At which strain along [110] under uniaxial stress does the lattice thermal conductivity at 300 K of BN (zinc blende) come to 911.9 W/(m K), within 10.0 W/(m K)? PBEsol calculations in Quantum ESPRESSO were used to find out. The calculations could be set up at -3, -1.5, 0, +1.5 and +3 % and at no other settings.

A first calculation at 0 % returned 866.8 W/(m K). This was too low. With only one run, the direction was not yet known, so a second run was made at -3 %. It gave 944.5 W/(m K).

By linear estimate from the two latest runs, the target lay near -1.7 %. The next run used -1.5 % and gave 911.8 W/(m K). That value lay within the tolerance, and the search was closed.